**Identifying a crystal with the required change in volume per atom from among point defects in crystals that contain arsenic**

We require a crystal, from 15 point defects in crystals that contain arsenic, whose change in volume per atom is 0.48 % (tolerance 0.08 %). Each candidate is calculated in turn with UPET 0.3.1 at the PET-OMat-S level.

Values of distance to the site's neighbours from earlier calculations are available for all candidates and are given here.

\begin{tabular}{lrrr}
\hline
candidate & crystal structure & defect & mean distance to neighbours (Å) \\
\hline
Al8SbAs7 & C2 & Sn-doped, cell of 32 atoms & 2.6924 \\
Cu6PtAs & Fm-3m & Hg-doped, cell of 32 atoms & 2.7003 \\
Al3Ga2InAs6 & Pm & Zn-doped, cell of 24 atoms & 2.4853 \\
SrPd2AsP & P4mm & 25\% K & 3.3543 \\
Ga5In2As2P5 & R3m & 16.7\% Se & 2.5946 \\
Cu3AsS4 & Pmn2\_1 & Ni-doped, cell of 32 atoms & 2.2056 \\
CaGa2As2 & R-3m & Ge-doped, cell of 35 atoms & 2.5389 \\
Ca3SbAs & Pmm2 & 5.56\% La, −1\% biaxial strain in the (001) plane & 3.3312 \\
Hf4BiAsP2 & P-6m2 & Y-doped, cell of 32 atoms & 2.6681 \\
CdGeAs2 & Amm2 & 25\% In & 2.7165 \\
Ga5InBAs7 & R3m & Cd-doped, cell of 56 atoms & 2.5971 \\
Al7As4P3 & C2 & Mg-doped, cell of 28 atoms & 2.5640 \\
Al3Ga2Sb4As & R3m & 16.7\% Hg & 2.7865 \\
GaTlAsP & Pmm2 & 12.5\% Si & 2.3749 \\
B3AsP2 & Imm2 & S-doped, cell of 30 atoms & 2.0177 \\
\hline
\end{tabular}

Among point defects in crystals that contain arsenic, a larger distance to the site's neighbours has generally gone with a larger change in volume per atom in earlier results, and the search is steered accordingly.

First candidate: Mg-doped Al7As4P3, giving a change in volume per atom of 1.48 %. Since the value is too high, the search moves to a smaller distance to the site's neighbours and takes Ni-doped Cu3AsS4 (2.2056 Å), which yields -0.41 %. The straight line through the two latest results meets the target at a distance to the site's neighbours of about 2.3744 Å. Among the remaining crystals GaTlAsP with 12.5% Si, with 2.3749 Å, is closest, and its result is -0.08 %. The value falls short of the target. We therefore moved to Ge-doped CaGa2As2, whose distance to the site's neighbours is larger at 2.5389 Å, and obtained 0.46 %. This is the crystal sought, and the search ends after four runs.